## Finding a wanted band gap among crystals that contain gallium

Which of 10 crystals that contain gallium has a band gap of 1.062 eV, within 0.050 eV? The band gap is calculated one candidate at a time with SCAN in GPAW 26.7.0. The geometries used here come from a prior r2SCAN+D3(BJ) relaxation. The candidates and their known mean atomic mass are listed here.

| candidate | mean atomic mass (u) |
|---|---|
| Ga3InS4 (P3m1) | 57 |
| GaIn3Te2S2 (P3m1) | 92 |
| Ga3InTe4 (P3m1) | 104 |
| NbGaTe2Se2 (P-6m2) | 96 |
| GaSe (P6_3mc) | 74 |
| Ga3InSe4 (P3m1) | 80 |
| Ga2TeSe (P6_3mc) | 87 |
| Ga2TeS (R3m) | 75 |
| Ga2In2SeS3 (Cm) | 68 |
| GaTe (NiAs type) | 99 |

For crystals that contain gallium, a higher mean atomic mass mostly goes with a smaller band gap. The choice of candidate follows this.

1. The first candidate is NbGaTe2Se2. Its band gap comes out at 0.000 eV.
2. To bring the value up, a crystal with a lower mean atomic mass is chosen. This is Ga2In2SeS3 (68 u), which gives 1.316 eV.
3. The linear estimate for the mean atomic mass is about 73 u. GaSe comes closest among the remaining candidates, at 74 u. Result: 1.370 eV.
4. GaSe did not follow the expected trend. Its result moved away from the target, so the mean atomic mass does not explain everything. The search continues. To bring the value down, a crystal with a higher mean atomic mass is chosen. This is Ga3InSe4 (80 u), which gives 1.038 eV.

This crystal is the one that was looked for.